## Matching a wanted longitudinal speed of sound among crystals with the zinc-blende structure

This search runs through 11 crystals with the zinc-blende structure, one PBE+D3 calculation in SIESTA at a time, until a longitudinal speed of sound of 4.11 km/s, within 0.09 km/s, turns up. The table below shows the mean nearest-neighbour distance of every candidate, taken from earlier calculations.

| candidate | mean nearest-neighbour distance (Å) |
|---|---|
| CuBr | 2.46 |
| GaAs | 2.49 |
| CdTe | 2.84 |
| AlAs | 2.48 |
| GaP | 2.38 |
| InAs | 2.67 |
| InP | 2.57 |
| AlSb | 2.69 |
| MgTe | 2.80 |
| InSb | 2.86 |
| ZnTe | 2.67 |

For crystals with the zinc-blende structure, earlier results link the two properties in opposite directions: where the mean nearest-neighbour distance is larger, the longitudinal speed of sound is mostly lower. That pattern steers the search.

1. The search starts with AlAs. Its longitudinal speed of sound is 5.85 km/s.
2. To bring the value down, we try AlSb, with a mean nearest-neighbour distance of 2.69 Å, which is larger. It returns 4.80 km/s.
3. Drawing a straight line through the latest two points, we expect the target at a mean nearest-neighbour distance of about 2.83 Å. CdTe, with 2.84 Å, is the nearest choice and returns 2.86 km/s.
4. The result falls short. The next candidate, MgTe, has a smaller mean nearest-neighbour distance of 2.80 Å and yields 3.67 km/s.

The search rule and the data collected over four runs agree on where to look: a mean nearest-neighbour distance between 2.69 Å and 2.80 Å. The list of untried candidates, however, holds nothing in that interval, and the search ends there. Of all the crystals tested, MgTe comes closest, with 3.67 km/s.